### Mg2ZnO3 (P-3m1): setting the volume per atom by varying the biaxial strain in the (0001) plane

At which biaxial strain in the (0001) plane does the volume per atom of Mg2ZnO3 (P-3m1) come to 9.266 Å³, within 0.030 Å³? This was determined from rigid-ion Morse calculations in LAMMPS. Apart from -2.4, -1.2, 0, +1.2 and +2.4 %, no settings are accessible to the runs.

The initial run was done at 0 % and yields 9.366 Å³. The value so far is too high. Since stretching a crystal usually gives it more volume, the next run uses -2.4 %, which gives 9.056 Å³. From a straight line through the two most recent results, the target should be met near -0.8 %. The run was made at -1.2 %, the nearest possible setting, giving 9.211 Å³. The search ends without a match. The settings -1.2 % and 0 % are neighbours and bracket the target of 9.266 Å³, yet both results lie outside the tolerance. -1.2 % comes closest, giving 9.211 Å³, and linear interpolation places the target at about -0.8 %.